The question is which biaxial strain in the (001) plane gives Au2Pb (cubic Laves) a maximum zone-centre phonon frequency without LO shift of 208.2 cm⁻¹, within 0.3 cm⁻¹. It was answered by calculations with PBEsol in SIESTA. Calculations are available only at the following settings: -2, -1, 0, +1 and +2 %.

At 0 %, the starting point, the result is 215.7 cm⁻¹. Too high so far, and one point is not enough to choose a direction. The second run, at -1 %, gives 218.1 cm⁻¹. A straight-line estimate through the last two runs lands at about +3.1 %. Since +2 % is the nearest available setting, that was run next, giving 207.4 cm⁻¹. The results at 0 % and +2 % fall on either side of the target. A run at +1 %, in between, gives 208.8 cm⁻¹. Neither +1 % nor +2 % gives a result within the tolerance, although these two neighbours enclose the target of 208.2 cm⁻¹. A straight line between their results reaches the target near +1.4 %. The best available setting is +1 %, which gives 208.8 cm⁻¹.